# Finding the thickness of a hydrogen-capped film with (110) faces that gives SnC (zinc blende) a chosen band gap

Using WC in SIESTA, we search for the thickness of a hydrogen-capped film with (110) faces at which the band gap of SnC (zinc blende) comes to 2.15 eV, allowing a deviation of 0.06 eV. The crystal structures used here come from an earlier relaxation with PBE. Our calculations admit no settings other than 3.6, 5.4, 7.2 and 9 Å.

We start the search at 3.6 Å, which gives 3.08 eV. An extreme setting starts the search, and its result exceeds the target. This leaves candidates on one side only. Among them, 7.2 Å comes next and gives 2.16 eV. With this value inside the tolerance, the search stops. It takes two runs in all.